### Searching crystals of space group Pmm2 that contain oxygen for a given volume per atom

Which of 10 crystals of space group Pmm2 that contain oxygen has a volume per atom of 16.4 Å³, within 0.3 Å³? To answer this, the candidates are calculated one at a time with PET-MAD-S 1.6+D3(BJ) in UPET 0.3.1. The table lists each candidate with its mean atomic mass, which is already known.

```json
[
  {"candidate": "TaNbO5", "mean atomic mass (u)": 50.55},
  {"candidate": "ZnSnO2", "mean atomic mass (u)": 54.02},
  {"candidate": "BaSrZr2O6", "mean atomic mass (u)": 50.34},
  {"candidate": "HfTiPb2O6", "mean atomic mass (u)": 73.68},
  {"candidate": "Ba2TiSnO6", "mean atomic mass (u)": 53.72},
  {"candidate": "Zr3HfO8", "mean atomic mass (u)": 48.35},
  {"candidate": "In2BrClO2", "mean atomic mass (u)": 62.83},
  {"candidate": "Cs2TaNbO6", "mean atomic mass (u)": 63.57},
  {"candidate": "ZrHfSe2O2", "mean atomic mass (u)": 76.61},
  {"candidate": "ZrHfGe2O8", "mean atomic mass (u)": 45.25}
]
```

For crystals of space group Pmm2 that contain oxygen, a higher mean atomic mass mostly goes with a larger volume per atom. The search uses this as a guide. The search starts with Cs2TaNbO6. It gives 17.8 Å³. The result is too high. The next candidate is ZnSnO2, with a lower mean atomic mass of 54.02 u. It gives 16.3 Å³. This is the crystal that was looked for. The search ends here.